Which strain along [001] under uniaxial stress gives ZrHfTe2Se2 (P2/m) the wanted transverse strain?

The aim is a transverse strain of −0.47 % for ZrHfTe2Se2 (P2/m), within 0.05 %, by changing the strain along [001] under uniaxial stress. Each setting was calculated with rVV10, using the unnamed plane-wave code. Keep in mind that we can only run the calculations at -2.4, -1.2, +1.2 and +2.4 %, so the answer has to be one of those settings.

A first run at +1.2 % gives −0.19 %. The current result is too high, and a crystal that is stretched in one direction usually shrinks across it. Putting those two together, the next setting to try was +2.4 %. It gave −0.44 %. This result is within the tolerance, which ends the search.